# The ionisation energy across films with (110) faces: a search for one value

Which of 8 films with (110) faces has an ionisation energy of 4.814 eV, within 0.080 eV? We calculate the ionisation energy with PW91 in SIESTA, one candidate at a time. PBEsol supplies the relaxed structures on which these calculations rest. The next table collects the band gap for each candidate, as found in earlier calculations.

```
candidate       crystal structure                    film  band gap (eV)
Al5B2N7(110)                    –  11 Å, B at the surface           1.24
GaAs(110)             zinc blende                  18.1 Å           0.90
ZrTiO4(110)                  C2/m                   3.6 Å           3.66
Si4PN3O2(110)                   –   9 Å, P at the surface           1.86
InAs(110)             zinc blende                   8.6 Å           0.98
GaCuSe2(110)                I-42d                   4.0 Å           1.98
Si2N2O(110)                     –   9 Å, N at the surface           3.65
Si4SbN3O2(110)                  –  9 Å, Sb at the surface           0.68
```

The choice follows a trend seen in earlier results for films with (110) faces. Those with a larger band gap mostly have a higher ionisation energy.

The first candidate is Si4PN3O2(110). It gives 5.703 eV. We need a lower value, so we choose Si4SbN3O2(110), with a smaller band gap of 0.68 eV. Its result is 4.822 eV. So this is the crystal we want. The search takes two runs in total.